Runs with MACE-MPA-0 in MACE are used to find the biaxial strain in the (001) plane at which SrNi2As2 (I4/mmm) has an in-plane stress of -1.03 GPa, to within 0.20 GPa. Calculations are available only at the following settings: -2.4, -1.2, +1.2 and +2.4 %.

Starting at +2.4 %, the result is 2.57 GPa. The next run uses +1.2 % and gives 1.29 GPa. This choice follows from the value so far being too high, since more stretching needs more tensile stress. A linear estimate from the last two runs puts the target at about -1.0 %. The closest setting available is -1.2 %, and it gives -1.14 GPa. As this falls within the tolerance, the search is complete.